Target: a shear modulus of 162.1 GPa, within 5.0 GPa, among 11 crystals of three elements. Calculations are PBEsol in VASP 6.6.1, one candidate per run.

I collected the mean nearest-neighbour distance of the candidates from earlier calculations:

```json
[
  {"candidate": "NbCoPb", "structure": "half-Heusler", "mean nearest-neighbour distance (Å)": 2.59},
  {"candidate": "AlGa2As3", "structure": "Imm2", "mean nearest-neighbour distance (Å)": 2.45},
  {"candidate": "Sc3GaN4", "structure": "I4/mmm", "mean nearest-neighbour distance (Å)": 2.20},
  {"candidate": "Ti2NiRh", "structure": "P4/mmm", "mean nearest-neighbour distance (Å)": 2.60},
  {"candidate": "MoSiO4", "structure": "Cmmm", "mean nearest-neighbour distance (Å)": 1.81},
  {"candidate": "CdPbP2", "structure": "I-42d", "mean nearest-neighbour distance (Å)": 2.57},
  {"candidate": "HfSnSe4", "structure": "I-4", "mean nearest-neighbour distance (Å)": 2.52},
  {"candidate": "MgGeP2", "structure": "I-42d", "mean nearest-neighbour distance (Å)": 2.38},
  {"candidate": "ZnHg2S3", "structure": "I-4m2", "mean nearest-neighbour distance (Å)": 2.44},
  {"candidate": "B2SbAs", "structure": "P-4m2", "mean nearest-neighbour distance (Å)": 2.14},
  {"candidate": "BeCd2Te3", "structure": "P3m1", "mean nearest-neighbour distance (Å)": 2.62}
]
```

For crystals of three elements, earlier results suggest that when the mean nearest-neighbour distance is larger, the shear modulus is mostly lower. That guides my next pick.

Candidate 1 is Ti2NiRh. Result: 50.0 GPa.

The result is below the target, so I picked B2SbAs, with a smaller mean nearest-neighbour distance of 2.14 Å. Result: 101.6 GPa.

That falls short, so I went to a smaller mean nearest-neighbour distance with MoSiO4 (1.81 Å): 163.2 GPa.

That matches 162.1 GPa within tolerance, so I have my crystal.